**A target ionisation energy among films with (010) faces**

Which of 8 films with (010) faces has an ionisation energy of 4.56 eV, within 0.04 eV? We calculate ionisation energy for one candidate at a time, at the PBE level with GPAW. For each candidate, the band gap from earlier calculations is shown below.

| candidate | crystal structure | film | band gap (eV) |
|---|---|---|---|
| Ga4TeSe5(010) | – | 12 Å, Te at the surface | 1.2 |
| Zn6Se5S(010) | Cm | 18.1 Å | 1.6 |
| BiSb3Te4Se2(010) | Cm | 8.4 Å | 1.0 |
| SrMgF4(010) | Cmc2_1 | 7.4 Å | 6.3 |
| Al2GaAs2P(010) | Cm | 8.0 Å | 1.2 |
| BiSb3Te4S2(010) | Cm | 6.3 Å | 0.2 |
| SnPb2S3(010) | P2_1/m | 8.4 Å | 1.4 |
| AlGaInAs3(010) | Imm2 | 8.3 Å | 1.1 |

Earlier results for films with (010) faces indicate that those with a larger band gap mostly have a higher ionisation energy, which is used to guide the search.

The first candidate, SnPb2S3(010), gives an ionisation energy of 4.64 eV.

A smaller band gap is needed, and Ga4TeSe5(010) (1.2 eV) is calculated next, returning 5.23 eV.

With Ga4TeSe5(010), the rule of thumb based on band gap fails, and the result moves away from the target. The search continues. Since the value is too high, BiSb3Te4S2(010) is tried next, having a smaller band gap of 0.2 eV. It yields 4.55 eV.

This identifies the crystal sought, which concludes the search.